### Matching a required formation energy across crystals of space group P4_2/mnm

Using HSE06 in VASP 6.6.1, we calculated the formation energy for one candidate at a time in order to find which of 8 crystals of space group P4_2/mnm reaches -2.8881 eV/atom within 0.0900 eV/atom. The table below gives the volume per atom of every candidate as known from previous calculations.

```
candidate  volume per atom (Å³)
In3Ru                      22.3
Ta2ZnO6                    11.5
In3Os                      22.6
CdS                        26.9
BeO                         7.1
MgS                        23.6
BeS                        14.9
ZnS                        20.9
```

Earlier data for crystals of space group P4_2/mnm suggest that the volume per atom and the formation energy vary together: where the volume per atom is larger, the formation energy is mostly higher as well. The choice of candidates followed this pattern.

The search started with In3Os, yielding -0.1100 eV/atom. With the result above the target, the search moved to BeO, whose volume per atom is smaller at 7.1 Å³, and obtained -2.8912 eV/atom. This crystal thus satisfies the target of -2.8881 eV/atom and concludes the search.